# Search among crystals of space group P-3m1 that contain arsenic for a target volume per atom

The aim is to find, among 9 crystals of space group P-3m1 that contain arsenic, one with a volume per atom of 35.01 Å³, within 0.60 Å³. Candidates are calculated one by one with PBE in the unnamed code. The table below lists the mean atomic mass already known for each candidate.

```
candidate,mean atomic mass (u)
AlAs4,65.33
As3S2,57.78
Ga3As2,71.80
K2As3,60.59
GaAs2,73.19
Sr2Ge2As,79.08
As2F3,41.37
Ga3As2N,62.17
B2As3,49.28
```

The choice follows a trend seen in earlier results for crystals of space group P-3m1 that contain arsenic: where the mean atomic mass is higher, the volume per atom is mostly larger.

The first candidate is Ga3As2N, with a calculated volume per atom of 16.18 Å³. Since the value is below the target, a candidate with a higher mean atomic mass follows: Sr2Ge2As, at 79.08 u. Result: 34.64 Å³. This is the crystal sought, and the search ends.